The volume per atom of ZnIn2O4 (spinel) is to be brought to 12.87 Å³, within 0.01 Å³. The required strain along [001] under uniaxial stress is found by runs with WC, done in SIESTA. No settings other than -2.4, -1.2, 0, +1.2 and +2.4 % can be used for the runs.

At +1.2 %, a first value of 12.95 Å³ is obtained. 0 % is chosen next. The reason is that the current value is too high and stretching a crystal usually gives it more volume. The run at 0 % gives 12.91 Å³. The target is placed at about −1.2 % by a straight line through the last two runs. The run at −1.2 %, the nearest setting, gives 12.87 Å³. The tolerance is met, so no further runs are needed.

The table below lists each run from the text above. The order is that in which the runs were made.

```
strain (%),volume per atom (Å³)
1.2,12.95
0,12.91
-1.2,12.87
```